We want to find the biaxial strain in the (001) plane at which the maximum zone-centre phonon frequency without LO shift of InP (zinc blende) reaches 308.3 cm⁻¹, within 1.0 cm⁻¹. To answer this, we run PBE calculations in Quantum ESPRESSO. Keep in mind that runs are possible at -4.5, -3, -1.5 and 0 % and at no other settings.

Our starting point is 0 %. There the result is 284.0 cm⁻¹. Since the first run sat at an extreme setting and gave too low a value, only one direction is left to search. The next run used -1.5 %. It gave 291.7 cm⁻¹. If we draw a straight line through the last two results, it meets the target near -4.7 %. We therefore run at -4.5 %, the closest available setting, and obtain 307.8 cm⁻¹. This is within the tolerance, so the search ends here.